The pressure at which NbMo (Cmmm) reaches the wanted Fermi velocity

I looked for the pressure at which NbMo (Cmmm) has a Fermi velocity of 8.306 ×10⁵ m/s, within 0.040 ×10⁵ m/s. The runs used PBEsol in FLEUR. Before these runs, the structures were relaxed with a different method, PBE. We can only run it at 0, 4, 8 and 16 GPa.

I started at 0 GPa. That gave 7.541 ×10⁵ m/s. My first run was at an end of the range. The value came out too low. That leaves settings on one side only, so I moved to 4 GPa. It gives 7.767 ×10⁵ m/s. A linear estimate from the last two runs puts the target near 13.5 GPa. I used 16 GPa, the closest setting available. The result was 8.314 ×10⁵ m/s. So 16 GPa does it, with 8.314 ×10⁵ m/s. In total I needed three runs.

The table below lists every run in order.

```
pressure (GPa)	mean Fermi velocity (×10⁵ m/s)
0	7.541
4	7.767
16	8.314
```